Screening crystals of space group Cm for a given mean nearest-neighbour distance

Target: a mean nearest-neighbour distance of 1.6441 Å, within 0.0200 Å. Candidates: 13 crystals of space group Cm. Method: rev-vdW-DF2 in VASP, one candidate per run.

Candidates, with their mean atomic mass as already known:

```
candidate	mean atomic mass (u)
TiMoSnTe6	114
Hf2Se3S	104
ZnSn7Se8	96
Cd2Si2P3I3	75
W2MoSnTe4Se4	117
W2Te3S	130
Al3B3SbN5	25
Ga3InSe4	80
NbWSe4	99
GePb3O4	95
Mo2SeS3	61
GeBiSbS4	76
BiSbS3	85
```

Previous results on crystals of space group Cm indicate that the mean nearest-neighbour distance is mostly larger when the mean atomic mass is higher. This trend directs the search. Run 1: ZnSn7Se8, with a mean nearest-neighbour distance of 2.7289 Å. Since the value is above the target, the search moves to a lower mean atomic mass. Al3B3SbN5, at 25 u, yields 1.6539 Å. This matches 1.6441 Å within the tolerance. The search ends here.